**Solution: choosing the pressure that gives Ga2CuAgSe4 (I-4) its wanted lattice parameter a**

Question: which pressure gives Ga2CuAgSe4 (I-4) a lattice parameter a of 5.5946 Å, within 0.0070 Å? It is answered by runs with PBEsol in VASP 6.6.1. At settings other than 0, 1.5, 3 and 6 GPa, no runs are possible.

A first calculation at 0 GPa yields 5.7267 Å. So far the result is too high, and pressure usually shortens the lattice parameters. This points to 1.5 GPa as the next setting. It gives 5.6870 Å.

A straight line through the last two runs reaches the target at about 5.0 GPa. The nearest available setting is 6 GPa, which gives 5.5906 Å. This is within the tolerance, so the search ends here.